Picking a crystal by its volume per atom from crystals that contain indium

To find which of 13 crystals that contain indium has a volume per atom of 14.91 Å³, within 0.70 Å³, we run SevenNet-l3i5 calculations in SevenNet 0.13.0 on one candidate at a time.

For guidance we use the mean atomic mass, which is known for all candidates:

```
candidate   structure  mean atomic mass (u)
Al2GaInN4       P-42m                  36.8
InN         rock salt                  64.4
GaIn3N4            Cm                  58.8
Ba2VInO6        Fm-3m                  53.6
In2SbP            R3m                  95.6
AlGa4InAs6       P3m1                  72.5
Ti2InN            R3m                  56.1
AlIn4As5          R3m                  86.1
Ga2InN3         I-4m2                  49.4
Al2InN3        P6_3mc                  35.1
Ga2InP3        Cmc2_1                  57.9
Al3InO6           R-3                  29.2
Al2InSb2As       P3m1                  81.2
```

For crystals that contain indium, earlier results suggest that the volume per atom is mostly larger when the mean atomic mass is higher. We let this guide the search.

Candidate one is AlGa4InAs6, and its volume per atom is 24.76 Å³.

To come down, we choose Ga2InN3, whose mean atomic mass is lower, at 49.4 u. Its result is 13.15 Å³.

A straight line through the last two results puts the target at a mean atomic mass of about 52.9 u. Of the crystals left, Ba2VInO6 (53.6 u) comes nearest, and it gives 13.96 Å³.

Draw a straight line through the last two results: it reaches the target at a mean atomic mass of about 58.5 u. Among those left, GaIn3N4 with 58.8 u is nearest. Its result is 14.91 Å³.

That matches 14.91 Å³ closely enough, and we have found our crystal.